Tuning the lattice parameter a of CdS (wurtzite) through the share of S replaced by Te

I wanted to find the share of S replaced by Te at which CdS (wurtzite) has a lattice parameter a of 4.2839 Å (tolerance 0.0200 Å), so I ran VASP 6.6.1 with PBEsol at several settings. I can't choose the setting freely. The runs can be done at 0, 33.3, 50, 83.3 and 100 % and at no other values.

My first run, at 50 %, gave 4.3486 Å. The value was above the target. Since a single run doesn't show the direction, I made a second one at 33.3 %, which gave 4.2760 Å. This is close enough to 4.2839 Å, and the search ended with that run.